The strain along [111] under uniaxial stress is varied until the density of C (diamond), calculated with AIREBO in LAMMPS, lies within 0.01 g/cm³ of 3.63 g/cm³. Calculations are available only at -2.4, -1.2, 0, +1.2 and +2.4 %.

The first result, at 0 %, is 3.55 g/cm³. The value so far is too low. Since stretching a crystal usually lowers its density, the next setting is -1.2 %, which gives 3.59 g/cm³. By a straight line through the last two points the target lies at about -2.4 %. The run at -2.4 %, nearest to it, gives 3.64 g/cm³. This is within the tolerance, so the search ends after three runs.